This memo records a search for the biaxial strain in the (110) plane at which Al4Co3Rh (Im-3m) reaches a volume per atom of 11.77 Å³, give or take 0.02 Å³. All runs use PBE in VASP 6.6.1. I can run the calculation at -2.25, -1.5, -0.75 and 0 % and at no other setting.

Starting point: -1.5 %, with a result of 11.89 Å³.

The value so far is too high. Since stretching a crystal usually gives it more volume, I moved to -2.25 %, which gave 11.77 Å³. That is within tolerance, so I stopped there.